At what strain along [0001] under uniaxial stress does the volume per atom of GaBP2 (R3m) come to 15.581 Å³, within 0.010 Å³? Calculations with PBEsol in VASP 6.6.1 answer this. The available settings are limited to -1, -0.5, 0, +0.5 and +1 %.

The first calculation is done at 0 %. It comes out at 15.624 Å³.

Our current value is too high, and stretching a crystal usually gives it more volume. The search therefore moves to -1 %, which gives 15.529 Å³.

A straight line through the last two runs reaches the target at about -0.45 %. The nearest setting available is -0.5 %, which gives 15.576 Å³.

That is within the tolerance, so the search ends here.